## Matching a wanted volume per atom across crystals of space group F-43m that contain antimony

The task: find one of 11 crystals of space group F-43m that contain antimony whose volume per atom is 17.90 Å³, within 0.70 Å³. We calculate candidates one by one with PET-OMat-S in UPET. The mean atomic mass of every candidate is already known. The table lists it.

```
candidate	mean atomic mass (u)
Li2AuSb	83.15
BaSrVSbO6	49.36
Cu2AgSb	89.18
Li5SbO	24.64
AlGa6InSb8	95.89
InAlSb2	96.33
In2SbAs	106.58
CsKAgSbCl6	61.43
Li2AgSb	60.88
InAuPdSb	134.99
Ga7InSb8	98.56
```

The choice follows a trend from earlier results for crystals of space group F-43m that contain antimony: a higher mean atomic mass mostly comes with a larger volume per atom.

1. Candidate one is Li5SbO. The calculation gives 16.78 Å³.
2. The result lies below the target. The next candidate needs a higher mean atomic mass. We take BaSrVSbO6 (49.36 u) and get 13.47 Å³.
3. The result for BaSrVSbO6 moves away from the target. This goes against the rule of thumb. So the mean atomic mass is not all that counts. The search goes on. We need a higher value, so we move to a higher mean atomic mass. CsKAgSbCl6 has 61.43 u and gives 31.25 Å³.
4. Fit a straight line to the last two results. The target sits at a mean atomic mass of about 52.37 u. Li2AgSb, with 60.88 u, is the best match left and yields 18.46 Å³.

This is the crystal we are looking for, so the search ends.